The search is for one of 10 films that contain vanadium with an ionisation energy of 6.778 eV, give or take 0.100 eV. Each candidate is calculated in turn with PBEsol in VASP. Earlier calculations already give the band gap of each candidate, as listed below.

| candidate | crystal structure | film | band gap (eV) |
|---|---|---|---|
| VTlO3(010) | Pbcm | 11.0 Å | 2.693 |
| Ta2VN5(001) | – | 10 Å, V at the surface | 0.925 |
| V2CuO6(100) | P-1 | 10.4 Å | 0.425 |
| Sr2ScVO6(100) | I4/m | 11.1 Å | 1.683 |
| LaYV2O8(100) | I-4m2 | 7.3 Å | 3.093 |
| ScVO4(101) | I4_1/a | 13.2 Å | 2.477 |
| VInC2(11-20) | R3m | 6.8 Å | 0.186 |
| NaLiV2O6(001) | C2/c | 8.0 Å | 3.064 |
| VAlC2(10-10) | P6_3mc | 14.3 Å | 0.000 |
| VGaS4(110) | Cmcm | 5.6 Å | 0.887 |

For films that contain vanadium, earlier results show that band gap and ionisation energy tend to rise together: a larger band gap mostly means a higher ionisation energy. We use this to pick the next candidate.

1. VGaS4(110) goes first, and its ionisation energy comes out at 4.685 eV.
2. That is too low, so the next pick has a larger band gap: LaYV2O8(100), at 3.093 eV. It gives 7.172 eV.
3. Drawing a straight line through the last two points suggests a band gap of roughly 2.744 eV. The nearest remaining candidate is VTlO3(010) (2.693 eV), which gives 6.870 eV.

So VTlO3(010), with 6.870 eV, is a crystal that meets the target. It took three runs.